To find the biaxial strain in the (001) plane that brings the volume per atom of SnO2 (P4_2/mnm) to 13.045 Å³ (within 0.030 Å³), I ran a series of PET-OMat-S+D3(BJ) calculations with UPET. You can't pick an arbitrary value here. Runs are possible only at 0, +1.2, +2.4 and +3.6 %.

I started at 0 %, which gives 12.420 Å³.

The value so far is too low. Since stretching a crystal usually gives it more volume, the next setting to try is +1.2 %, and that gives 12.620 Å³.

A linear estimate from the last two runs says about +3.8 %. So the next run is at +3.6 %, the nearest available, giving 13.049 Å³.

That is within the tolerance, so the search stops here.